## Identification of a crystal with a given maximum zone-centre phonon frequency without LO shift among crystals with the half-Heusler structure

Calculations with PET-MAD-S 1.6 in UPET 0.3.1 are used to find, among 13 crystals with the half-Heusler structure, one with a maximum zone-centre phonon frequency without LO shift of 167 cm⁻¹ within 9 cm⁻¹. Each calculation treats a single candidate. From earlier calculations, the volume per atom of the candidates is as follows.

```
candidate	volume per atom (Å³)
LiMgSn	22.047
ZrPdSn	21.371
AlGaAu	18.452
KInSn	33.607
TiNiSi	14.120
MgCuSb	19.672
LiAlSn	22.041
AlCuRu	14.837
LiInSn	24.946
LiZnN	9.634
HfPdSn	21.009
MgAgSb	22.992
YPdBi	24.890
```

Within crystals with the half-Heusler structure, those with a larger volume per atom have in earlier results mostly shown a lower maximum zone-centre phonon frequency without LO shift. The next candidate is chosen with this in mind.

For AlCuRu, the first candidate, the calculation gives 287 cm⁻¹. This is too high, so a crystal with a larger volume per atom is taken next: LiAlSn, with a volume per atom of 22.041 Å³. It gives 282 cm⁻¹. The value lies above the target. Choosing a larger volume per atom, the next candidate is LiInSn at 24.946 Å³, giving 224 cm⁻¹. Being above the target, the result points to a crystal with a larger volume per atom. For KInSn, with 33.607 Å³, the calculation gives 165 cm⁻¹. The crystal thus meets the target of 167 cm⁻¹, and no further candidate is examined.